**Finding the pressure at which Si2GeN4 (Pm) reaches a target lattice parameter c**

At what pressure is the lattice parameter c of Si2GeN4 (Pm) 7.704 Å, to within 0.003 Å? We find out with PET-OMAD-S calculations in UPET. Runs are possible only at 0, 1.5, 3, 4.5 and 6 GPa.

At 0 GPa, the first result is 7.771 Å. Because pressure usually shortens the lattice parameters, a value that is too high calls for a step toward 1.5 GPa. That run yields 7.753 Å. The linear estimate from the last two runs is about 5.6 GPa. We run at 6 GPa, the closest available setting, and get 7.703 Å. The result is close enough to the target of 7.704 Å. The search stops here.

In order of execution, the runs are as follows.

```
pressure (GPa)	c (Å)
0	7.771
1.5	7.753
6	7.703
```